The target is a lattice parameter b of 3.80 Å for Zn3HgS4 (Pm), within 0.01 Å. To find the pressure that gives it, runs with Stillinger-Weber in LAMMPS 22 Jul 2025 were made. Runs are restricted to 0, 1.5, 3, 4.5 and 6 GPa, and no intermediate settings can be computed.

Starting at 0 GPa, the calculation yields 3.92 Å. It is known that pressure usually shortens the lattice parameters. As the current value is too high, the next setting is 3 GPa, and it gives 3.86 Å.

Drawing a straight line through the last two results puts the target near 6.0 GPa, so the next run is at 6 GPa. It gives 3.80 Å. The target of 3.80 Å is met within the tolerance, and no further runs are needed.